Reaching a wanted minimum direct gap in Bi2SeO2 (I4/mmm): a scan of the biaxial strain in the (001) plane

Calculations with GLLB-SC in GPAW 26.7.0 are used to find the biaxial strain in the (001) plane at which Bi2SeO2 (I4/mmm) has a minimum direct gap of 2.474 eV, to within 0.010 eV. Before these calculations, the structures were relaxed with a different method, PBEsol. At settings other than -1.6, -0.8, 0, +0.8 and +1.6 %, no runs could be done.

We start at +0.8 %, which gives 2.419 eV.

Too low so far, and with only one run the direction is not known. A second run at 0 % gives 2.473 eV.

This meets the target within the tolerance, which ended the search.